For GaBP2 (P-4m2), we look for the biaxial strain in the (001) plane at which the elastic constant C33 comes to 215.80 GPa, within 2.00 GPa. Each run is a calculation with PBEsol in Quantum ESPRESSO 7.5. Calculations are available only at the following settings: 0, +1, +2 and +3 %.

A first run at 0 % yields 227.70 GPa. Since the first run already sat at one end of the range of settings and its value was too high, the remaining candidates all lie on one side of it. Of these, +2 % comes next, and it gives 202.61 GPa.

If we draw a straight line through the last two results, it meets the target near +0.9 %. We run at +1 %, the closest setting available, and obtain 215.01 GPa. This is within the tolerance of the target, so the search ends here.

The following table gathers every run from this section, in the order in which it was performed.

| strain (%) | C33 (GPa) |
|---|---|
| 0 | 227.70 |
| 2 | 202.61 |
| 1 | 215.01 |